# Screening crystals that contain zirconium for a crystal with a given minimum direct gap

We screen 11 crystals that contain zirconium for a minimum direct gap of 4.65 eV, allowing 0.20 eV, with sequential PBE calculations in Quantum ESPRESSO 7.5. Earlier calculations give the following values of mean nearest-neighbour distance for the candidates.

```
candidate	structure	mean nearest-neighbour distance (Å)
BaCaZr2O6	P4/mmm	2.2473
ZrHf2TiO8	Amm2	2.0073
ZrTi3O8	Cm	1.8872
Zr2GeO6	C222	1.8493
Na2ZrWCl6	P-3m1	2.6177
ZrTiS4	P4/nbm	2.3971
CaZr2PbO6	Pmm2	2.1145
BaZrS3	Pnma	2.6766
ZrHf3O8	I-42m	2.0741
Zr2HfTiO8	Cm	2.0173
Lu4ZrSe4O4	C2/m	2.3456
```

The choice of candidates follows a trend seen in earlier results for crystals that contain zirconium. In these, a larger mean nearest-neighbour distance usually comes with a smaller minimum direct gap.

We start with ZrTiS4 and obtain a minimum direct gap of 0.31 eV.

A smaller mean nearest-neighbour distance should raise the result, so we calculate Zr2GeO6, with 1.8493 Å, and find 4.65 eV.

This crystal is therefore the one we look for, and the search ends.